### Which of the crystals that contain titanium has the wanted maximum zone-centre phonon frequency without LO shift

This search goes through 13 crystals that contain titanium to find one whose maximum zone-centre phonon frequency without LO shift is 730.9 cm⁻¹, within 20.0 cm⁻¹. Candidates are run one at a time with r2SCAN+rVV10 in the unnamed plane-wave code. The following table gives the volume per atom for each candidate, as obtained in earlier calculations.

\begin{tabular}{lrr}
\hline
candidate & structure & volume per atom (Å³) \\
\hline
MgTiO3 & R3c & 10.116 \\
TiPtSi & Pnma & 14.639 \\
Ti2Se2C & I4/mmm & 19.442 \\
ZrTiPb2O6 & Pmm2 & 13.621 \\
Cs2TiBr3Cl3 & R3m & 31.348 \\
Ba2TiPbO6 & P4mm & 14.251 \\
Sr2ZrTiO6 & Fm-3m & 12.936 \\
TiAg & P4/nmm & 16.894 \\
Ti2Te2C & I4/mmm & 22.589 \\
TiSnPb2O6 & P4mm & 13.084 \\
Ti2CdPb & Pmmm & 19.192 \\
ZrTiPb2O6 & I4mm & 13.381 \\
TiMoTe4 & P-6m2 & 26.723 \\
\hline
\end{tabular}

Among crystals that contain titanium, a larger volume per atom has mostly gone with a lower maximum zone-centre phonon frequency without LO shift in earlier results, and the search uses this to choose the next candidate.

1. For the first candidate, TiSnPb2O6, the calculation gives 772.3 cm⁻¹.
2. Too high, so we choose a larger volume per atom. The next candidate is Ba2TiPbO6 (14.251 Å³), which gives 730.7 cm⁻¹.

Since this matches 730.9 cm⁻¹ within the tolerance, the search ends with this crystal.